Take NbN (WC type). We change its pressure until the lattice parameter a is 2.925 Å, within 0.002 Å. The calculations are PET-OMAD-S, done in UPET. There are runs at 0, 3, 6, 9 and 12 GPa. Those are the only settings we can use.

The search begins at 6 GPa, which gives 2.914 Å. The value came out too low. What we know is that pressure usually shortens the lattice parameters. So 3 GPa is the sensible next step. It gives 2.925 Å. That is close enough to the target. The search took two runs.